Which share of In replaced by Al brings the longitudinal speed of sound of In2O3 (R-3c) to 6.936 km/s? We accept anything within 0.200 km/s. To find out, we run SevenNet-l3i5 in SevenNet. The catch is that runs exist for 0, 25, 50, 75 and 100 % and for nothing in between.

The search begins at 25 %, which gives 6.323 km/s. The result is too low. We need a second point to see the trend. At 0 % we get 5.724 km/s.

The last two runs define a straight line. That line reaches the target around 51 %. So we go to 50 %, which gives 6.969 km/s. So 50 % is our answer. Its value of 6.969 km/s lies within the tolerance. That took three runs.